Locating a chosen formation energy within crystals that contain lanthanum

This section describes how I searched 11 crystals that contain lanthanum for a formation energy of -0.7262 eV/atom (within 0.1000 eV/atom), computing the formation energy for each candidate in turn with PBE in CP2K.

The table below gives the mean nearest-neighbour distance of every candidate, taken from earlier calculations.

| candidate | structure | mean nearest-neighbour distance (Å) |
|---|---|---|
| KLaHf2O6 | Fm-3m | 2.225 |
| LaYTa2O8 | C2 | 1.972 |
| La3Ti2N3O4 | Immm | 2.162 |
| LaScPb | I4/mmm | 3.224 |
| La3InN | Pm-3m | 2.801 |
| La2AlPtGe2 | Imm2 | 2.763 |
| LaPb3 | Cu3Au type | 3.530 |
| LaTaO4 | Cmc2_1 | 2.026 |
| LaScO3 | R-3c | 2.161 |
| La2Ga2SbAsP2 | Pmm2 | 2.605 |
| LaScAl2O6 | P4/mmm | 2.000 |

For crystals that contain lanthanum, earlier calculations show that the formation energy mostly rises with the mean nearest-neighbour distance: a larger mean nearest-neighbour distance usually comes with a higher formation energy. This guided my choice.

The formation energy of La3Ti2N3O4, the first candidate, is -2.4762 eV/atom. Because this is too low, I picked La3InN next, with a larger mean nearest-neighbour distance (2.801 Å). The calculation yields -0.8639 eV/atom. The value is below the target. Moving to a larger mean nearest-neighbour distance, I calculated LaScPb, whose mean nearest-neighbour distance is 3.224 Å, and found -0.5166 eV/atom. I stopped the search at this point. The results and the search rule put the wanted mean nearest-neighbour distance between 2.801 Å and 3.224 Å, but no untried candidate lies in this interval. Of the crystals I computed, La3InN came closest, at -0.8639 eV/atom.